Candidates: 14 crystals that contain nitrogen. Target refractive index 2.093 ± 0.050. One calculation per candidate, PBE, VASP. Minimum direct gap for each candidate, from earlier calculations:

```
candidate,structure,minimum direct gap (eV)
Ga3AlN4,P3m1,2.14
MgCN2,R-3m,4.64
YGaN2,R-3m,1.67
ScAlN2,P-4m2,2.92
YAl5N6,R32,2.15
YAlGaN3,Cm,2.57
MgGeN2,Pna2_1,2.64
MgSiN2,P3m1,1.46
YScInN3,P3m1,2.04
Hf2SN2,P-3m1,1.95
LaNO4,I4_1/amd,3.40
ZrSiN2O,Cc,3.34
Ba2H3NO6,P-62m,2.78
AlN,rock salt,5.40
```

Among crystals that contain nitrogen, those with a larger minimum direct gap have mostly had a lower refractive index in earlier results, so the search uses minimum direct gap as a guide. Run 1, MgCN2: refractive index 1.822. This is too low, so the next candidate has a smaller minimum direct gap: LaNO4, with 3.40 eV. It gives 1.952. Linear estimate puts the minimum direct gap at about 2.06 eV, so YScInN3 (2.04 eV) is next. It gives 3.059. Estimate by straight line: minimum direct gap ≈ 3.23 eV. Next ZrSiN2O (3.34 eV): 2.089. That meets the target of 2.093, so this crystal is the one looked for. Stopped after four runs.